Locating a crystal of a given density of states near the Fermi level among crystals of space group P-6m2

The study searches 14 crystals of space group P-6m2 for one with a density of states near the Fermi level of 0.648 states/eV per atom, within 0.020 states/eV per atom. We compute the density of states near the Fermi level for one candidate after another, using LDA in FLEUR MaX-R8.1. Before these calculations, we relax the crystal structures with r2SCAN+D3(BJ).

The known mean atomic mass of all candidates appears in the table below.

| candidate | mean atomic mass (u) |
|---|---|
| NbReSe2S2 | 84 |
| TiSnS4 | 49 |
| ReMoSe2S2 | 84 |
| TaSnS4 | 71 |
| TaInSe4 | 102 |
| TaMoS4 | 68 |
| ZnSiN2 | 30 |
| ReWS4 | 83 |
| HfMoS4 | 67 |
| TiMoS4 | 45 |
| NbMoS4 | 53 |
| ZrReTe2S2 | 99 |
| NbSnS4 | 57 |
| ReWSe2S2 | 99 |

The choice follows a trend in earlier results for crystals of space group P-6m2: a higher mean atomic mass usually comes with a higher density of states near the Fermi level.

1. We begin with TaInSe4, which gives 0.786 states/eV per atom.
2. The result exceeds the target. We therefore pick NbReSe2S2, whose mean atomic mass is lower at 84 u, and obtain 0.729 states/eV per atom.
3. A linear estimate from the last two results suggests a mean atomic mass of about 58 u. Among those left, NbSnS4 is nearest, at 57 u. Its result is 0.644 states/eV per atom.

The search therefore ends with this crystal after three runs.